We search for the share of N replaced by As that sets the heat capacity at 300 K of BN (zinc blende) to 16.5 J/(K·mol of atoms) within 0.3 J/(K·mol of atoms). Each run uses PET-OMAD-S in UPET 0.3.1. Calculations are available only at 0, 25, 50, 75 and 100 %.

Our first run uses 25 % and returns 12.7 J/(K·mol of atoms).

This is below the target. We probe a second setting, 0 %, to find the trend. The result is 8.5 J/(K·mol of atoms).

Fitting a straight line to the last two points gives roughly 48 %. The nearest setting we can use is 50 %. It returns 15.4 J/(K·mol of atoms).

The direction is correct and the distance is not yet sufficient. A run at 100 % returns 17.4 J/(K·mol of atoms).

A linear estimate from the last two runs points to about 78 %. We run the closest available setting, 75 %. This yields 16.6 J/(K·mol of atoms).

The target, 16.5 J/(K·mol of atoms), is thus met within the tolerance. In total the search took five runs.